Which of 13 bismuth-doped crystals reaches a substitution energy of 1.1 eV, within 0.2 eV? Candidates are calculated one after another with PBEsol in the unnamed code. The candidates and their distances to the site's neighbours, from earlier calculations:

```
candidate	crystal structure	defect	mean distance to neighbours (Å)
Zr3SiGe2N8	Imm2	Bi-doped, cell of 28 atoms	2.334
Si5Ge6Pb	P3m1	Bi-doped, cell of 36 atoms	2.859
Cu2HgSnTe4	I-42m	Bi-doped, cell of 32 atoms	2.961
TaSi4C5	P3m1	Bi-doped, cell of 40 atoms	2.392
Ni3Si	Cu3Au type	Bi-doped, cell of 32 atoms	2.585
FeCo	CsCl type	Bi-doped, cell of 32 atoms	2.564
Zr4HfN4	I4/m	Bi-doped, cell of 36 atoms	2.460
In	I4/mmm	Bi-doped, cell of 32 atoms	3.358
WSi2	I4/mmm	Bi-doped, cell of 48 atoms	2.736
VSiC2	P3m1	Bi-doped, cell of 48 atoms	2.310
Nb2C	CdI2 type	Bi-doped, cell of 27 atoms	2.543
Au5Sn	R32	Bi-doped, cell of 24 atoms	3.001
UOs2Si2	I4/mmm	Bi-doped, cell of 40 atoms	2.631
```

Earlier results for bismuth-doped crystals mostly pair a larger distance to the site's neighbours with a lower substitution energy. The next candidate is chosen on that basis. The search starts with Bi-doped Cu2HgSnTe4: substitution energy is 0.8 eV. The result is below target. Next is Bi-doped Si5Ge6Pb, with a smaller distance to the site's neighbours of 2.859 Å, giving 1.0 eV. This is close enough to 1.1 eV. The crystal sought has been found after two runs.